**Selecting a crystal by Fermi velocity among crystals that contain molybdenum**

This search looks among 9 crystals that contain molybdenum for a Fermi velocity of 4.21 ×10⁵ m/s, within 0.20 ×10⁵ m/s, calculating one candidate at a time with rSCAN in GPAW. Relaxation of the structures had been done with PBEsol in advance.

The table lists the mean atomic mass of each candidate, which is already known.

| candidate | mean atomic mass (u) |
|---|---|
| CoMo2 (fluorite) | 84 |
| NiMo (P4/mmm) | 77 |
| Co3Mo (Cu3Au type) | 68 |
| TaNbMo2 (Heusler) | 116 |
| MoGe2 (I4/mmm) | 80 |
| NbWMo2 (Heusler) | 117 |
| TaMo2 (I4/mmm) | 124 |
| TiNbMo2 (Heusler) | 83 |
| WMo3 (R-3m) | 118 |

Among crystals that contain molybdenum, a higher mean atomic mass has mostly gone with a higher Fermi velocity in earlier results. The search uses this as a guide. TaNbMo2 is the first candidate. Its Fermi velocity is 8.28 ×10⁵ m/s. Since the result is too high, NiMo is chosen for its lower mean atomic mass (77 u). It gives 4.08 ×10⁵ m/s. The search is complete, since this crystal's result is within the tolerance.